Minimum direct gap of GaN (wurtzite) as a function of shear strain between [11-20] and [0001]

At which shear strain between [11-20] and [0001] does the minimum direct gap of GaN (wurtzite) reach 2.275 eV, within 0.006 eV? Calculations with r2SCAN in VASP answer this. Values are available at 0, +1.5, +3 and +4.5 %. Other settings have no entries.

We start at 0 %. This gives 2.304 eV. The first result, from an end setting, was too high. Settings on one side are all that is left. We try +1.5 % next. The result is 2.275 eV. The result is within the tolerance, so no further run is needed.